Dependence of the density of Sr2CaRuO6 (I4/m) on biaxial strain in the (001) plane

The biaxial strain in the (001) plane at which Sr2CaRuO6 (I4/m) has a density of 5.12 g/cm³ (tolerance 0.01 g/cm³) is determined from a series of r2SCAN calculations with VASP. Calculations are available only at -2.4, -1.6, -0.8 and 0 %.

An initial calculation at 0 % gives 5.02 g/cm³. The result is too low. The next setting, -1.6 %, was taken on the side indicated by the fact that stretching a crystal usually lowers its density. It gave 5.13 g/cm³. This is within the tolerance of the target, and the search ends.